Screening crystals that contain nitrogen for a given band gap

Question: which of 13 crystals that contain nitrogen has a band gap of 0.91 eV, within 0.07 eV? The band gap is calculated with LDA in the unnamed plane-wave code, one candidate at a time.

The table lists the mean atomic mass of all candidates, known beforehand.

```
candidate,structure,mean atomic mass (u)
LiGeN,P6_3mc,31.19
Cu3N,ReO3 type,51.16
GaAl3N4,Pm,25.84
TaN,rock salt,97.48
Hf3N2,R-3m,112.70
NbON,P1,40.97
LaTiO2N,Imma,46.56
Hf2N2O,C2/m,80.20
TaN,P-62m,97.48
VN,rock salt,32.47
LaN,rock salt,76.46
LaN,P6_3mc,76.46
BN,rock salt,12.41
```

For crystals that contain nitrogen, earlier results indicate that the band gap is mostly smaller where the mean atomic mass is higher. The search uses this to decide which candidate to try.

Cu3N is calculated first. It gives 0.00 eV. Too low. Next is a crystal with a lower mean atomic mass, GaAl3N4 at 25.84 u. Result: 3.77 eV. Linear estimate: a mean atomic mass of about 45.05 u. Nearest remaining candidate: LaTiO2N, with 46.56 u. Result: 0.86 eV. That matches 0.91 eV. Search done after three runs.